## Determination of the biaxial strain in the (0001) plane at which Ge3Sn (P6_3mc) attains a specified in-plane stress

Calculations with PBEsol, carried out in the unnamed code, were used to determine the biaxial strain in the (0001) plane at which the in-plane stress of Ge3Sn (P6_3mc) equals 0.6 GPa within 0.1 GPa. Calculations are available only at the following settings: -1, -0.5, +0.5 and +1 %.

The search begins at -1 %, where the result is -1.4 GPa.

As more stretching needs more tensile stress, and the value obtained so far was too low, the search continued with +0.5 %. The result was 0.6 GPa.

The search therefore ends, having required two runs in total.